### Target minimum direct gap within crystals of four elements

Target: a minimum direct gap of 2.5 eV, within 0.2 eV, among 13 crystals of four elements. Calculations run one candidate at a time, with r2SCAN in VASP 6.6.1.

Earlier calculations give the formation energy of every candidate:

\begin{tabular}{lr}
\hline
candidate & formation energy (eV/atom) \\
\hline
TiPtSn2Se8 (C2/m) & -0.6073 \\
ScAlIn2O6 (P-6m2) & -2.6714 \\
KNa2InF6 (Fm-3m) & -2.7353 \\
ZnSn2PbO6 (R3) & -1.6125 \\
La2MgGeO6 (R-3) & -3.1815 \\
Ga4SbAs2P (Pm) & -0.3682 \\
Ba2WPbO6 (I4/m) & -2.5788 \\
Sr2VAlO6 (Fm-3m) & -3.1650 \\
SrCaC2O6 (Pmc2\_1) & -2.4730 \\
Zr2HfSiO8 (Pmmm) & -3.3796 \\
Hf2GeSnO8 (Cm) & -2.7651 \\
AlGa3Ag4Se8 (C2) & -0.5898 \\
YGaIn4N6 (P3) & -0.4816 \\
\hline
\end{tabular}

The choice follows earlier results for crystals of four elements: those with a higher formation energy mostly have a smaller minimum direct gap. A first calculation for TiPtSn2Se8 gives 0.3 eV. To raise the result, the next crystal has a lower formation energy: ZnSn2PbO6, at -1.6125 eV/atom. Its calculation gives 2.4 eV. The search ends here, with this crystal as the answer.